Sheets that contain sulfur: looking for a suitable electron affinity

Among 13 sheets that contain sulfur, the aim was to find one whose electron affinity is 6.27 eV, give or take 0.07 eV. Each candidate was calculated in turn with r2SCAN+rVV10, using VASP. I should mention that the crystal structures were relaxed beforehand with r2SCAN+D3(BJ), not with the method used here. Earlier calculations already give us the band gap for every candidate, listed here:

| candidate | form | band gap (eV) |
|---|---|---|
| SrBiS2F | 2 layers | 0.9 |
| Bi2S2O | single layer | 1.1 |
| ZrSn3S8 | single layer | 1.1 |
| Bi2Te2S | turned 180°, Te over S | 0.9 |
| Bi2S3 | 2 layers | 1.1 |
| Zr3Se2S4 | 2 layers | 1.2 |
| ZrHf2TiS8 | 2 layers | 0.9 |
| WMoS4 | single layer | 1.9 |
| HfSnSe2S2 | 2 layers | 0.1 |
| HfTiSe2S2 | 3 layers | 0.3 |
| Sb2S3 | single layer | 1.5 |
| HfSeS | single layer | 1.0 |
| MoS2 | single layer | 1.8 |

Earlier results for sheets that contain sulfur show that those with a larger band gap mostly have a smaller electron affinity, and I used that to guide the choice. The first candidate was Bi2S3, with an electron affinity of 5.27 eV. The value falls short, which calls for a smaller band gap. HfSnSe2S2, with 0.1 eV, gave 6.29 eV. This crystal fits the target, so no further candidates needed checking.